# Determination of the share of Mo replaced by Al that gave WMoN2 (Cm) the wanted density

Calculations with PBE in the unnamed code were run to find the share of Mo replaced by Al that brought the density of WMoN2 (Cm) to 10.25 g/cm³ within 0.10 g/cm³. Runs were possible only at 0, 33.3, 66.7 and 100 %.

At 33.3 %, the initial run yielded 11.81 g/cm³. Too high. A further run at 0 % was made to establish the direction and returned 12.61 g/cm³. A straight-line estimate through the last two results gave roughly 98 %. Rounded to the nearest available setting, 100 %, this yielded 10.28 g/cm³. This satisfied the target value, 10.25 g/cm³, within the tolerance. The search was stopped after three runs.

All runs from the steps above were collected in the table below, earliest first.

<table>
<tr><th>share replaced (%)</th><th>density (g/cm³)</th></tr>
<tr><td>33.3</td><td>11.81</td></tr>
<tr><td>0</td><td>12.61</td></tr>
<tr><td>100</td><td>10.28</td></tr>
</table>